A transverse speed of sound of 2.6 km/s, within 0.1 km/s, is sought among 10 crystals of space group F-43m. For this purpose, the candidates are calculated individually with MACE at the MACE-MPA-0 level. Earlier calculations provide the mean nearest-neighbour distance of every candidate, as summarised in the table below.

| candidate | mean nearest-neighbour distance (Å) |
|---|---|
| BaSrTiNbO6 | 2.19 |
| Si7SnC8 | 1.91 |
| YZnAlPd | 2.88 |
| LiYCu4 | 2.67 |
| KBaZrNbO6 | 2.22 |
| MgZnAl4S8 | 2.40 |
| CaMgAl4O8 | 1.96 |
| ZnAl5O8 | 1.89 |
| BaSrZrTiO6 | 2.18 |
| TiNbCo4 | 2.51 |

Candidates were chosen with reference to earlier results for crystals of space group F-43m, which show that a larger mean nearest-neighbour distance mostly goes with a lower transverse speed of sound.

1. The search is started with Si7SnC8, which gives 6.0 km/s.
2. As the value exceeds the target, a candidate with a larger mean nearest-neighbour distance is chosen, namely LiYCu4 (2.67 Å), which yields 2.2 km/s.
3. A linear estimate from the two most recent results points to a mean nearest-neighbour distance of about 2.59 Å. The nearest remaining candidate is TiNbCo4, with 2.51 Å, for which 2.9 km/s is obtained.

The search for a crystal with 2.6 km/s was ended after three runs. The results indicate that such a crystal should have a mean nearest-neighbour distance between 2.51 Å and 2.67 Å, yet the untried candidates all lie outside this range. The closest result is that of TiNbCo4, 2.9 km/s.